Which strain along [010] under uniaxial stress gives NbVW2 (P2/m) a density of 13.39 g/cm³? A deviation of up to 0.01 g/cm³ is accepted. The density is calculated with PBE in CP2K. The choice of setting is limited to -2.4, -1.2, 0, +1.2 and +2.4 %.

A first calculation at 0 % gives 13.34 g/cm³.

The result is too low, and stretching a crystal usually lowers its density. So -1.2 % is the next setting. It yields 13.39 g/cm³. The target is 13.39 g/cm³, and this result lies within the tolerance. We stop here.